The density of states near the Fermi level of TaNb2P3 (I4/mmm) should come to 0.641 states/eV per atom (tolerance 0.004 states/eV per atom). The pressure is varied, and each setting is calculated with LAK in VASP. Structures used here were first relaxed at the PBEsol level. We can set up runs at 0, 4, 8 and 12 GPa and at no other setting.

Starting at 0 GPa, the calculation gives 0.722 states/eV per atom.

First run used the outermost setting, and the value was too high. That leaves settings on one side only. Next: 8 GPa, which gives 0.661 states/eV per atom.

The last two runs, joined by a straight line, put the target near 10.6 GPa. Next is 12 GPa, the nearest available, with 0.641 states/eV per atom.

This meets the target of 0.641 states/eV per atom. Search ends.